## Selection by maximum zone-centre phonon frequency without LO shift within a set of crystals that contain lithium

This search covers 10 crystals that contain lithium. The target is a maximum zone-centre phonon frequency without LO shift of 712 cm⁻¹, within 20 cm⁻¹. PET-OMat-S calculations in UPET are run for one candidate at a time.

Each candidate's mean atomic mass is already known. The table below shows these values.

| candidate | mean atomic mass (u) |
|---|---|
| Li4MoO4 (I4/m) | 21 |
| LiZn (CsCl type) | 36 |
| Cs2KLiCl4 (P4mm) | 57 |
| Li2HCl (R-3m) | 13 |
| LiMgBi (P4/nmm) | 80 |
| LiGa2Sn (Heusler) | 66 |
| LiNd2AgSb4 (P-4m2) | 111 |
| Li2AlGaO4 (C2/m) | 22 |
| Li2InTl (F-43m) | 83 |
| Li2TiZnO4 (P-6m2) | 24 |

Earlier results indicate a rule for crystals that contain lithium. Those with a higher mean atomic mass mostly show a lower maximum zone-centre phonon frequency without LO shift. The search relies on this rule. First, LiMgBi is calculated. The result is 318 cm⁻¹. The value is below the target. The next candidate needs a lower mean atomic mass. Li4MoO4 has 21 u and gives 716 cm⁻¹. The tolerance is met by this crystal. The search took two runs in total.